At which pressure does the band gap of NaLiMg2F6 (Amm2) reach 9.9 eV, within 0.1 eV? We answer this with calculations using HSE06@PBE in GPAW. The geometry of each crystal comes from an earlier relaxation with r2SCAN, a separate method. Runs are available at 0, 2.5, 5 and 10 GPa and at no other settings.

The first run, at 0 GPa, gives 9.4 eV.

The value from the first run, made at the end of the range, is too low. The remaining settings all lie on one side, so 5 GPa comes next. It yields 9.9 eV. That result is close enough to 9.9 eV, and we can stop.